## Tuning the lattice parameter a of NiAsSe (P2_13) through the pressure

The aim of this part of the work was to locate the pressure for which the lattice parameter a of NiAsSe (P2_13) equals 5.8055 Å within a tolerance of 0.0100 Å. The calculations were carried out with PBE in VASP. Since runs are possible only at 0, 4, 8 and 16 GPa, the answer is restricted to these values.

We began at 0 GPa, where the calculation yields 5.8783 Å. It is known that pressure usually shortens the lattice parameters. As the current result was too high, this pointed to 8 GPa as the next setting, and the run there gave 5.7484 Å. A straight line through the last two results reaches the target at about 4.5 GPa. The nearest available setting is 4 GPa, which gives 5.8078 Å. With 5.8078 Å at 4 GPa, the target is met, and the search was completed in three runs.